# Screening crystals with the cubic perovskite structure that contain oxygen for a target bulk modulus

The goal was to identify which of 8 crystals with the cubic perovskite structure that contain oxygen has a bulk modulus of 176.68 GPa to within 0.70 GPa. For this purpose, the bulk modulus was calculated with LAK in VASP, one candidate after another. The table below lists the mean nearest-neighbour distance of each candidate, as known from earlier calculations.

<table>
<tr><th>candidate</th><th>mean nearest-neighbour distance (Å)</th></tr>
<tr><td>SrTiO3</td><td>2.1347</td></tr>
<tr><td>SrSnO3</td><td>2.2090</td></tr>
<tr><td>SnPbO3</td><td>2.2188</td></tr>
<tr><td>MgSnO3</td><td>2.1640</td></tr>
<tr><td>BaSnO3</td><td>2.2557</td></tr>
<tr><td>PbZrO3</td><td>2.2701</td></tr>
<tr><td>ZrSnO3</td><td>2.2684</td></tr>
<tr><td>CaSnO3</td><td>2.1830</td></tr>
</table>

Earlier results for crystals with the cubic perovskite structure that contain oxygen show that those with a larger mean nearest-neighbour distance mostly have a lower bulk modulus, and this trend guided the choice among the candidates.

For the first candidate, BaSnO3, we obtain a bulk modulus of 156.86 GPa. This is below the target, so we turned to a crystal with a smaller mean nearest-neighbour distance, namely SrTiO3 (2.1347 Å), which gives 178.82 GPa. This is above the target, so we turned to a crystal with a larger mean nearest-neighbour distance, namely MgSnO3 (2.1640 Å), which gives 174.48 GPa. With the aim of reaching 176.68 GPa, the search was guided by a rule that, together with the values computed so far, narrows the mean nearest-neighbour distance of the wanted crystal to between 2.1347 Å and 2.1640 Å. Since no candidate left untried has a mean nearest-neighbour distance in this window, the search stops at this point. In three runs, the nearest value was 178.82 GPa, found for SrTiO3.